## Finding a crystal with a set lattice parameter a among crystals of the NiAs type

Among 11 crystals of the NiAs type, we looked for a lattice parameter a of 4.03 Å to within 0.06 Å, calculating one candidate at a time with PET-OMat-S in UPET 0.3.1. For each candidate, the mean atomic mass was known beforehand:

| candidate | mean atomic mass (u) |
|---|---|
| NbTe | 110 |
| ZnIr | 129 |
| NiSi | 43 |
| ZnCo | 62 |
| VAs | 63 |
| AlN | 20 |
| TiSn | 83 |
| HfSi | 103 |
| InP | 73 |
| BiSe | 144 |
| TaSb | 151 |

Earlier results had shown that, for crystals of the NiAs type, the mean atomic mass and lattice parameter a mostly rise together, a higher mean atomic mass going with a larger lattice parameter a. This informed the choice.

1. We started with HfSi, which gave 3.72 Å.
2. Too low. The next candidate, ZnIr, had a higher mean atomic mass of 129 u and came out at 4.07 Å.

The result was within the tolerance, and the search ended with this crystal.